## Adjusting the share of Cl replaced by F to reach a set longitudinal speed of sound in KCl (rock salt)

The aim was to find the share of Cl replaced by F for which KCl (rock salt) has a longitudinal speed of sound of 4.11 km/s, to a tolerance of 0.04 km/s. Calculations were carried out with PET-OMAD-S in UPET 0.3.1. Runs are available at 0, 25, 75 and 100 % and at no other settings.

At 0 %, the initial run gave a value of 3.90 km/s. The result at the limiting setting was too low, which left a single direction open for the search. The value obtained with 75 % was 4.32 km/s. A linear estimate based on the last two runs places the target near 38 %. We therefore calculated at 25 %, the closest available setting, and obtained 4.11 km/s. With this value inside the tolerance, the search was concluded.

The table below lists all runs described above in the order in which they were carried out.

| share replaced (%) | longitudinal speed of sound (km/s) |
|---|---|
| 0 | 3.90 |
| 75 | 4.32 |
| 25 | 4.11 |